For SiGeSn2O8 (Pm), the biaxial strain in the (001) plane required for an in-plane stress of -9.75 GPa within 0.90 GPa is located by successive PBEsol runs in VASP. Calculations are available only at the following settings: -3, -1.5, +1.5 and +3 %.

Starting at -1.5 %, the calculation returns -4.49 GPa. It is known that more stretching needs more tensile stress. As the value so far is too high, the search moves to -3 %, which gives -9.29 GPa. This lies within the tolerance, and the search ends.